Calculations with PBEsol in VASP 6.6.1 are used to find the strain along [0001] under uniaxial stress at which SiO2 (P3_121) has a volume per atom of 12.86 Å³. A deviation of up to 0.02 Å³ is accepted. Only -2, -1, 0, +1 and +2 % are possible as settings for the runs.

A first run at 0 % gives 12.90 Å³.

So far the result is too high. It is known that stretching a crystal usually gives it more volume. This points to -1 % as the next setting, which gives 12.80 Å³. The target of 12.86 Å³ lies between the results for -1 % and 0 %, which are neighbouring settings. Neither result is within the tolerance. The closer one is 0 %, with 12.90 Å³. A straight line between the two results reaches the target at about -0.4 %.